To find out which biaxial strain in the (0001) plane brought the Poisson's ratio of ScInN2 (P3m1) to 0.3546 (within 0.0010), I did a series of calculations in Quantum ESPRESSO with PBEsol. The set of settings open to calculation was -3, -2, -1 and 0 %, and nothing else.

At 0 %, the first result was 0.3479. The result from the first run, made at an end setting, was too low. Because no setting existed past that end, the search could only continue in one direction, and −1 % gave 0.3551. Since that was close enough to 0.3546, no further runs were needed. If one interpolates between the runs, 0.3546 exactly would fall at about −0.93 %.